We search 11 crystals that contain tantalum for a Debye temperature of 457.44 K, within 10.00 K. Candidates are calculated one by one with PET-MAD-S 1.6 in UPET.

The mean nearest-neighbour distance of every candidate is known from earlier calculations. The table lists them.

```
candidate,mean nearest-neighbour distance (Å)
TiTaRe2 (P2/m),2.690
Ta4NbN5 (P-6m2),2.216
TaW (CsCl type),2.798
Ta2NbCN2 (P-6m2),2.222
HfTa2WC4 (R3m),2.223
Ta2NbRu4W (P4mm),2.707
HfTiTa2N4 (Pmm2),2.183
TaWMoN3 (Amm2),2.177
ZrTaB2 (R-3m),2.350
Ta3Mo5 (Pmmm),2.749
HfTaC2 (P4/mmm),2.268
```

A guide for crystals that contain tantalum: when the mean nearest-neighbour distance is larger, the Debye temperature is mostly lower. Earlier results show this. The first candidate is Ta4NbN5. Its Debye temperature comes out as 597.00 K. Since the value is too high, the next candidate has a larger mean nearest-neighbour distance. That is ZrTaB2, with 2.350 Å. Its result is 502.41 K. The value is too high. Next comes TiTaRe2, whose mean nearest-neighbour distance is larger, at 2.690 Å. It gives 301.97 K. After three runs, no crystal reached the target of 457.44 K. The results and the search rule point to a mean nearest-neighbour distance between 2.350 Å and 2.690 Å. None of the untried candidates falls there. The closest was ZrTaB2, with 502.41 K.